A target maximum zone-centre phonon frequency without LO shift among crystals of space group P6_3/mmc that contain germanium

We searched 10 crystals of space group P6_3/mmc that contain germanium for a maximum zone-centre phonon frequency without LO shift of 300.66 cm⁻¹ within 10.00 cm⁻¹, calculating one candidate at a time with r2SCAN in the unnamed plane-wave code.

The table lists the volume per atom of each candidate, taken from earlier calculations.

```
candidate	volume per atom (Å³)
SiGe3C2	12.80
Sc2Ge	19.53
LiAuGe	16.61
Ge	22.81
LiAgGe	16.81
Ti2InGe	19.40
Ti3GeC2	12.27
Al2GeC	13.11
Nb2GeC	14.36
LiGePb	22.48
```

The choice is guided by earlier results for crystals of space group P6_3/mmc that contain germanium: where the volume per atom is larger, the maximum zone-centre phonon frequency without LO shift is mostly lower.

For Sc2Ge, the first candidate, the result is 270.88 cm⁻¹. Below the target, hence Ti2InGe next, whose volume per atom of 19.40 Å³ is smaller. Result: 302.90 cm⁻¹. The result is within tolerance, so this is the crystal sought, and the search ends after two runs.